### Finding a crystal with a chosen minimum direct gap among films that contain tellurium

Our task is to find, among 14 films that contain tellurium, a crystal with a minimum direct gap of 2.69 eV, within 0.06 eV. Each candidate gets its own PBEsol calculation in Quantum ESPRESSO.

Earlier calculations tell us the mean nearest-neighbour distance of all the candidates. Let us write them down.

| candidate | crystal structure | film | mean nearest-neighbour distance (Å) |
|---|---|---|---|
| ZnBeHgTe3(010) | Cm | 6.4 Å | 2.499 |
| CaMgTe2(110) | – | 9 Å, Mg at the surface | 2.906 |
| Hg5Te3Se2(11-20) | R3m | 6.8 Å | 2.683 |
| Cd3TeSe2(11-20) | P3m1 | 8.8 Å | 2.625 |
| Cd3Hg2Te5(100) | I-4m2 | 9.2 Å | 2.772 |
| CdHgTeS(11-20) | P3m1 | 4.4 Å | 2.521 |
| CdTe(10-10) | wurtzite | 11.9 Å | 2.772 |
| In2TeC(11-20) | R3m | 3.9 Å | 2.285 |
| ZnTe(110) | zinc blende | 12.8 Å | 2.599 |
| HgCdTe2(110) | Pmc2_1 | 8.0 Å | 2.755 |
| PdPtTe2(11-20) | R3m | 4.0 Å | 2.548 |
| AgInTe2(11-20) | R3m | 4.6 Å | 2.712 |
| Zn2TeSe(11-20) | P3m1 | 4.1 Å | 2.418 |
| Pb2TeSe(110) | Pmc2_1 | 9.5 Å | 2.969 |

If we look at earlier results for films that contain tellurium, a larger mean nearest-neighbour distance mostly comes with a smaller minimum direct gap. We choose the next candidate with that in mind.

We start with AgInTe2(11-20), and its minimum direct gap comes out at 1.59 eV. Too low. We move to a smaller mean nearest-neighbour distance and take Zn2TeSe(11-20), whose mean nearest-neighbour distance is 2.418 Å. It gives 2.73 eV. That matches what we want, so this crystal is our answer.